# Finding the biaxial strain in the (001) plane that gives AlGa2Sb2As (Imm2) a chosen band gap

Calculations with PBE0@PBE, run in GPAW, can tell us at which biaxial strain in the (001) plane the band gap of AlGa2Sb2As (Imm2) comes to 1.569 eV, within a tolerance of 0.002 eV. The atomic positions and cell shapes come from an earlier relaxation with r2SCAN, a different method from the one used for the values themselves. It helps to keep in mind that the calculations cover just -3, -2, -1 and 0 %, and nothing beyond these settings.

At 0 %, the starting point, the result is 1.493 eV.

The first run already used a setting at one end of the available range, and its result came out too low. That leaves only settings on one side to try, so the next run uses -2 %. It gives 1.569 eV. This is close enough to the target of 1.569 eV, so the search stops after two runs.